This search uses vdW-DF-C09 in SIESTA to find the biaxial strain in the (001) plane at which CdSb (Pbca) reaches a volume per atom of 28.765 Å³ within 0.020 Å³. The available settings are 0, +0.5, +1 and +1.5 %. Any answer therefore has to be one of these values.

Our first calculation is at +0.5 %. The result is 28.925 Å³. The result so far is too high. Since stretching a crystal usually gives it more volume, the next setting should lie on the side that corrects this, so we ran 0 %, which gave 28.776 Å³. The value is within the tolerance, which completes the search after two runs.